Here the goal is a pressure of 33 GPa for AlN (rock salt), within 2 GPa, and the setting to vary is volume per atom. All runs use revPBE in VASP 6.6.1. Runs were only possible at 7.634, 7.739, 8.204, 8.375 and 8.668 Å³, so the answer is limited to those points.

I began at 7.739 Å³ and got 29 GPa. The value so far is too low. Since a smaller volume means a higher pressure, the next setting to try is 7.634 Å³, which gave 34 GPa. That matches 33 GPa within tolerance, so the search is done.